Aim: among 15 crystals that contain germanium, find one with an elastic constant C12 of 88.6 GPa (tolerance 8.0 GPa). Each candidate is calculated in turn with PET-OMAD-S, using UPET. Earlier calculations already give the volume per atom of every candidate. Listed below.

```json
[
  {"candidate": "YRu2Ge2", "structure": "I4/mmm", "volume per atom (Å³)": 17.28},
  {"candidate": "Pt6Si2Ge", "structure": "P-6", "volume per atom (Å³)": 14.60},
  {"candidate": "Mg5Ge3H", "structure": "I4/mcm", "volume per atom (Å³)": 17.37},
  {"candidate": "ZrPd12Si3Ge2", "structure": "P-6", "volume per atom (Å³)": 14.54},
  {"candidate": "Ge2B13", "structure": "R-3m", "volume per atom (Å³)": 9.33},
  {"candidate": "Ca3GeN", "structure": "Pm-3m", "volume per atom (Å³)": 21.47},
  {"candidate": "WMoSi2Ge2", "structure": "P4mm", "volume per atom (Å³)": 14.08},
  {"candidate": "Ge2Sn", "structure": "I4_1/amd", "volume per atom (Å³)": 26.63},
  {"candidate": "Ge11Sn3", "structure": "R3m", "volume per atom (Å³)": 25.25},
  {"candidate": "KNaAl2Ge2", "structure": "P4mm", "volume per atom (Å³)": 23.46},
  {"candidate": "Ti3V3GaGe", "structure": "R3", "volume per atom (Å³)": 14.25},
  {"candidate": "NbRhGe", "structure": "half-Heusler", "volume per atom (Å³)": 17.16},
  {"candidate": "LiCo2Ge", "structure": "Heusler", "volume per atom (Å³)": 10.51},
  {"candidate": "W2Ge", "structure": "I4/mmm", "volume per atom (Å³)": 15.15},
  {"candidate": "VPdGe", "structure": "P4/nmm", "volume per atom (Å³)": 14.40}
]
```

Past results for crystals that contain germanium: where the volume per atom is larger, the elastic constant C12 is mostly lower. Choosing candidates on that basis.

Started with VPdGe. Its elastic constant C12 comes out at 187.7 GPa. Result above target. Next candidate KNaAl2Ge2, whose volume per atom of 23.46 Å³ is larger. It gives 20.3 GPa. From a linear estimate the target should lie at a volume per atom of about 19.76 Å³. The nearest candidate still untried is Ca3GeN, at 21.47 Å³, which gives 27.5 GPa. Result below target. Next candidate YRu2Ge2, whose volume per atom of 17.28 Å³ is smaller. It gives 89.0 GPa. This is the crystal sought (target 88.6 GPa). Search stopped after four runs.